A worked search: matching a target mean nearest-neighbour distance among crystals that contain bismuth

Using PBE+D4 in VASP, we calculate the mean nearest-neighbour distance of one candidate at a time, looking among 9 crystals that contain bismuth for one that gives 3.08 Å within 0.05 Å.

For every candidate, the mean atomic mass is already known. The table lists it.

```
candidate  structure  mean atomic mass (u)
Ba2Bi         I4/mmm                161.21
BiSe       rock salt                143.98
BaLaBi        I4/mmm                161.74
AlBiS3          P3m1                 66.43
BiClO         P4/nmm                 86.81
NaSr3BiO6       R-3c                 53.71
BiSb            P2/m                165.37
LaAl2BiO6        R32                 49.78
Bi2Te2Se        R-3m                150.43
```

Earlier results tell us something helpful about crystals that contain bismuth: those with a higher mean atomic mass mostly have a larger mean nearest-neighbour distance. We let this guide the search.

1. Our first calculation is for Ba2Bi, with a result of 3.61 Å.
2. Too high. The next candidate should have a lower mean atomic mass, so we take BiSe, at 143.98 u, and get 3.04 Å.

This crystal matches the target closely enough, and the search is complete.